### Adjusting pressure to reach a target mean nearest-neighbour distance for Sn3Te2Se (P-3m1)

At which pressure does the mean nearest-neighbour distance of Sn3Te2Se (P-3m1) come to 3.026 Å within 0.006 Å? This was determined from a series of PBEsol calculations performed with VASP. Runs are available at 0, 2, 4 and 8 GPa and at no other settings.

A calculation at 0 GPa gives a value of 3.065 Å. The value obtained so far is too high. Since pressure usually brings the atoms closer together, the next run was made at 4 GPa, which gives 2.994 Å.

A straight line through the last two runs reaches the target at about 2.2 GPa. The nearest available setting is 2 GPa, which gives 3.027 Å. With the target of 3.026 Å now matched within the tolerance, the search ends after three runs.